The goal is a band gap of 4.299 eV, within 0.100 eV, among 10 crystals that contain nitrogen. The candidates are calculated one by one with revPBE in PySCF 2.15.1. These calculations start from structures that had already been relaxed with PBEsol.

Each candidate's mean atomic mass is known in advance, as shown in the following table.

| candidate | mean atomic mass (u) |
|---|---|
| Sc5AlN6 (P-6m2) | 28.0 |
| GaW3N (Pm-3m) | 127.0 |
| GaAl3N4 (P3m1) | 25.8 |
| Ge3N4 (P6_3/m) | 39.1 |
| MoN (NiAs type) | 55.0 |
| NbRuN2 (Pmm2) | 55.5 |
| ScAl3N4 (P3m1) | 22.7 |
| Sn3N4 (P6_3/m) | 58.9 |
| NbVN2 (Pmm2) | 43.0 |
| Si3N4 (P6_3/m) | 20.0 |

Since earlier results for crystals that contain nitrogen show that those with a higher mean atomic mass mostly have a smaller band gap, we let the mean atomic mass guide which candidate comes next.

Starting with Sc5AlN6, the band gap is 0.838 eV. Below target. A candidate with a lower mean atomic mass is taken: Si3N4, mean atomic mass = 20.0 u, giving 4.271 eV. This crystal meets the tolerance, and the search closes after two runs.